Density of crystals that contain nickel and selection of a candidate

Among 16 crystals that contain nickel, a crystal with a density of 7.6 g/cm³ ± 0.4 g/cm³ is sought. Candidates are calculated one after another using the chgnet package at the CHGNet 0.3.0 level.

The mean atomic mass of each candidate is already known and is listed below.

```
candidate,mean atomic mass (u)
ZnFeNiO4 (Imma),35
LiGa2Ni (Heusler),51
NiPt (C2/m),127
ZnCo3Ni3Pd (P4mm),66
NiPt (P4/mmm),127
Ti2CoNiO6 (R3),31
NiSnO3 (R-3),45
FeNi4 (C2/m),58
CoNiGe2 (Pmc2_1),66
Ni3Pd (Cu3Au type),71
NiWSi (Amm2),90
Mn2CoNi (P4/mmm),57
MnFeCo3Ni3 (P4mm),58
CoNiSi4 (R-3m),38
Ni4SiGe3 (Pm),60
FeCoNiCu (Pmm2),59
```

The choice of candidates is guided by earlier results for crystals that contain nickel, in which a higher mean atomic mass mostly goes with a higher density. Starting with FeCoNiCu, a value of 8.7 g/cm³ was obtained. As the last result is too high, LiGa2Ni, with a lower mean atomic mass (51 u), was calculated next and gave 6.5 g/cm³. A linear estimate from the last two points places the target near a mean atomic mass of 55 u. The closest remaining candidate is Mn2CoNi, at 57 u, which yielded 7.8 g/cm³. The target of 7.6 g/cm³ is thereby met within the tolerance, and this crystal is identified as the one sought.